# The volume per atom of SnS2 (CdI2 type) as a function of biaxial strain in the (0001) plane

For SnS2 (CdI2 type), we seek the biaxial strain in the (0001) plane at which the volume per atom equals 22.232 Å³ within 0.020 Å³, using PBE+D3(BJ) calculations in Quantum ESPRESSO. For reference, the available settings are -1, -0.5, 0, +0.5 and +1 %, and no others.

Starting at 0 %, the calculation gives 22.451 Å³. A value that is too high calls for a change of setting, and stretching a crystal usually gives it more volume. The next choice is -0.5 %, with a result of 22.379 Å³. A linear estimate from the last two runs puts the target near -1.52 %. The closest setting that can be used is -1 %, and it gives 22.236 Å³. The result meets the target within the tolerance, which ends the search after three runs.